I used AM05 in VASP to find which of 10 crystals of space group P-43m reaches a band gap of 1.878 eV. The tolerance was 0.100 eV, and each run covered one candidate.

Earlier calculations give the volume per atom of each candidate. Here they are:

| candidate | volume per atom (Å³) |
|---|---|
| In7CuAu4 | 22.32 |
| ScGa3N4 | 12.07 |
| ScB3N4 | 7.73 |
| Zr4PdPt3Ge4 | 19.06 |
| In7Au4Sn | 23.39 |
| In7Au4Pd | 22.45 |
| Si4GeC3 | 12.63 |
| Be4SO3 | 8.60 |
| GaAl3As4 | 22.96 |
| ScAl3N4 | 11.39 |

For crystals of space group P-43m, earlier results link the two properties in opposite directions. Those with a larger volume per atom mostly have a smaller band gap. I picked candidates on that basis.

The first candidate is In7Au4Pd. Its band gap comes out as 0.000 eV. The value is too low. Next came ScGa3N4, with a smaller volume per atom of 12.07 Å³. That gives 2.444 eV. The last two results, on a straight line, reach the target at a volume per atom near 14.47 Å³. Among the candidates left, Si4GeC3 is nearest with 12.63 Å³. It comes out at 0.000 eV. The short answer is that the search found nothing. In total it took three runs. Based on what we computed and on the search rule, the volume per atom we need lies between 12.07 Å³ and 12.63 Å³. I went through the candidates we had not tried yet. None of them has a volume per atom in that range. The best we got was 2.444 eV, for ScGa3N4.